**Tuning the lattice parameter a of W4Si3Ge5 (Imm2) through the pressure**

To find the pressure at which W4Si3Ge5 (Imm2) attains a lattice parameter a of 4.5209 Å, within 0.0050 Å, we performed a series of HISS+SOC calculations with the unnamed code. Since runs are possible only at 0, 5, 10 and 15 GPa, the answer is restricted to these values.

The first calculation, at 0 GPa, gives 4.6104 Å.

It is known that pressure usually shortens the lattice parameters. As the current result was too high, this pointed to 5 GPa as the next setting, and the run there gave 4.5767 Å.

From a linear estimate through the previous two runs, the target should lie at about 13.3 GPa. The closest setting that can be used is 15 GPa, and it gives 4.5176 Å.

The result is thus within the tolerance, and the search concluded after three runs in total.